r2SCAN calculations in VASP, one candidate at a time, seek a work function of 4.690 eV (within 0.030 eV) among 11 films that contain nickel.

For each candidate, the mean nearest-neighbour distance from earlier calculations is as follows.

| candidate | crystal structure | film | mean nearest-neighbour distance (Å) |
|---|---|---|---|
| NiRuSi2(100) | P2_1 | 9.2 Å | 2.3527 |
| TiAlNi2(110) | Heusler | 6.2 Å | 2.4515 |
| Ti2NiIrSi2(100) | Pmn2_1 | 7.4 Å | 2.3700 |
| NiPdSiGe(010) | Pmc2_1 | 17.8 Å | 2.3594 |
| NiSbS(001) | P2_13 | 8.8 Å | 2.3603 |
| ZnNiS4(010) | P2_1/c | 5.7 Å | 2.1733 |
| Ni2PtSi4(11-20) | R-3m | 7.3 Å | 2.2970 |
| NiRuSi(10-10) | P-62m | 17.3 Å | 2.3977 |
| GaNiIrBi(100) | Pmn2_1 | 3.9 Å | 2.4181 |
| CoNiPdSi6(100) | Imm2 | 5.7 Å | 2.3139 |
| TiNiGe2(100) | Pmn2_1 | 3.9 Å | 2.4393 |

The choice is guided by earlier results for films that contain nickel: where the mean nearest-neighbour distance is larger, the work function is mostly smaller.

1. First candidate: ZnNiS4(010), giving 5.142 eV.
2. Too high. Next is Ni2PtSi4(11-20), whose mean nearest-neighbour distance is larger at 2.2970 Å, giving 4.967 eV.
3. Since the value is too high, the search moves to a larger mean nearest-neighbour distance: NiSbS(001) (2.3603 Å), giving 4.703 eV.

NiSbS(001) gives 4.703 eV, which meets the target of 4.690 eV, after three runs.